# Searching crystals of space group R3m for a target effective hole mass

Search over 11 crystals of space group R3m for an effective hole mass of 0.36 mₑ, within 0.01 mₑ. One PBE+D3 calculation per candidate, run in Quantum ESPRESSO. Structures were relaxed beforehand with PBEsol.

Earlier calculations give the band gap of each candidate:

| candidate | band gap (eV) |
|---|---|
| NaAgBrCl | 2.3 |
| SiC | 2.0 |
| AlBP2 | 0.5 |
| Zn3Be2Se2S3 | 2.1 |
| AlInP2 | 1.4 |
| Cd5SeS4 | 0.7 |
| Al2AsP | 1.4 |
| Zn3Cd2Se2S3 | 0.8 |
| Al2GaIn2N5 | 0.8 |
| GaAlP2 | 1.6 |
| Al3In4As4P3 | 0.5 |

For crystals of space group R3m, earlier results link band gap and effective hole mass: where the band gap is larger, the effective hole mass is mostly larger as well. This sets the order of the search.

First candidate: Cd5SeS4, effective hole mass 0.32 mₑ.

To bring the value up, Zn3Cd2Se2S3 is chosen for its larger band gap (0.8 eV). Result: 0.36 mₑ.

That is within the tolerance around the target of 0.36 mₑ, so this crystal is the answer. The search took two runs.